At what pressure is the mean nearest-neighbour distance of Nb2VN3 (P-6m2) equal to 2.1205 Å, within 0.0020 Å? We answer with LDA runs in VASP. The search is restricted to 0, 4, 8 and 16 GPa, since no other settings can be run.

The first run, at 0 GPa, gives 2.1360 Å. The value is too high. We know that pressure usually brings the atoms closer together, so 4 GPa is the setting to try, and it yields 2.1279 Å.

A linear estimate gives about 7.7 GPa. The nearest setting that can be run is 8 GPa. It gives 2.1202 Å. This lies within the tolerance, so the search ends after three runs.